We look for the pressure that gives AgSbSe2 (P3m1) a mean nearest-neighbour distance of 2.5790 Å, within 0.0010 Å, using AM05 calculations in VASP. You may choose from 0, 2, 4 and 6 GPa, and no other settings are possible.

We start at 0 GPa and obtain 2.5996 Å. So far the result is too high, and it is known that pressure usually brings the atoms closer together. The search therefore continues with 2 GPa and obtains 2.5873 Å. Drawing a straight line through the last two results gives an estimate of about 3.3 GPa. We run at 4 GPa, the nearest available setting, and get 2.5792 Å. That is close enough to 2.5790 Å to lie within the tolerance, so the search stops after three runs.